Calculations with PBEsol in the unnamed code are run on one candidate at a time to find which of 9 gallium-doped crystals that contain carbon has a change in volume per atom of 1.785 %, within 0.100 %.

The distance to the site's neighbours of each candidate, from earlier calculations, is listed below.

| candidate | crystal structure | defect | mean distance to neighbours (Å) |
|---|---|---|---|
| Si4GeC3 | Pm | Ga-doped, cell of 32 atoms | 2.108 |
| Ti4HgPbC2 | P-6m2 | Ga-doped, cell of 32 atoms | 3.027 |
| Si4GeSnC4 | I-4 | Ga-doped, cell of 40 atoms | 2.290 |
| Th3B2C3 | P2/m | Ga-doped, cell of 32 atoms | 1.919 |
| Zr2InC | P6_3/mmc | Ga-doped, cell of 32 atoms | 3.215 |
| Si3Ge3Sn2C2 | R3m | Ga-doped, cell of 30 atoms | 1.981 |
| Zr2TaSiC4 | P3m1 | Ga-doped, cell of 32 atoms | 2.158 |
| TiV3Al2C2 | P3m1 | Ga-doped, cell of 32 atoms | 2.811 |
| WSiC2 | R3m | Ga-doped, cell of 28 atoms | 2.043 |

Earlier results suggest that, within gallium-doped crystals that contain carbon, the change in volume per atom is mostly smaller where the distance to the site's neighbours is larger. This informs the next choice.

Starting with Ga-doped Si3Ge3Sn2C2, the calculated change in volume per atom is -2.140 %.

The last result is too low, so a crystal with a smaller distance to the site's neighbours comes next: Ga-doped Th3B2C3, at 1.919 Å. It gives 1.736 %.

Close enough to 1.785 %, so this crystal is the one looked for.